### Screening of point defects in crystals that contain bismuth for a target change in volume per atom

A change in volume per atom of 1.493 %, to within 0.090 %, is sought among 11 point defects in crystals that contain bismuth. One candidate at a time is calculated with MACE-MPA-0+D3(BJ) in MACE 0.3.16.

For each candidate, the distance to the site's neighbours from earlier calculations is given in the table below.

```
candidate	crystal structure	defect	mean distance to neighbours (Å)
CuBiSeO	P4/nmm	H-doped, cell of 32 atoms	2.37
Bi2SeO2	I4/mmm	20% Te	3.57
Bi5SbTe5Se4	P3m1	25% I	3.22
BiSbTe2Se	R3m	14.3% Sn, +2.4% biaxial strain in the (0001) plane	3.06
Bi5SbSe6	P3m1	Pb-doped, cell of 36 atoms	3.07
Bi2Te2S	R-3m	I-doped, cell of 35 atoms	3.22
BiSb3Te5S	R3m	Se-doped, cell of 40 atoms	2.84
BiSb3Te3S3	R3m	Pb-doped, cell of 30 atoms	2.94
Bi2Sb2Te5S	Pm	As-doped, cell of 40 atoms	2.81
BiI	C2/m	As-doped, cell of 24 atoms	2.80
BiSbTe3	R3m	Ge-doped, cell of 35 atoms	3.08
```

The choice is guided by earlier results for point defects in crystals that contain bismuth, in which the change in volume per atom is mostly larger where the distance to the site's neighbours is larger.

The first candidate is As-doped BiI, and its change in volume per atom comes out as -1.435 %. As the value lies below the target, Bi2SeO2 with 20% Te is selected, having a larger distance to the site's neighbours of 3.57 Å. It gives 1.539 %. This crystal is accordingly taken as the one that was looked for, and no further crystals are examined.